Which of 12 crystals that contain zinc had a band gap of 2.068 eV, within 0.100 eV? The band gap was calculated for one candidate at a time with vdW-DF-cx in SIESTA. All crystal structures had been relaxed beforehand using PBEsol. Each candidate's mean atomic mass was already available and is listed below.

```
candidate  structure  mean atomic mass (u)
Zn4CdSe5       I-4m2                  76.9
ZnSnO3           R32                  46.4
ZnGeO3           R32                  37.2
ZnHgSeO         P3m1                  90.2
Zn2NiPt         Pmmm                  96.1
ZnCd3Se4        Cmmm                  89.8
Zn8Se3S5        P3m1                  57.5
ZnCl2         Pna2_1                  45.4
Zn2SiGeN4       P2_1                  35.9
ZnCdW2O8          P2                  56.1
Zn2GeSnO6         R3                  41.8
MgZnO2          P4mm                  30.4
```

This rule held for crystals that contain zinc in earlier results: those with a higher mean atomic mass mostly had a smaller band gap. It shaped the order of the search. ZnGeO3 was calculated first. Its band gap came to 1.621 eV. With the result too low, the next pick was MgZnO2, whose mean atomic mass was lower at 30.4 u. It gave 2.052 eV. The match was close enough to 2.068 eV, and the search among the crystals ended with this one.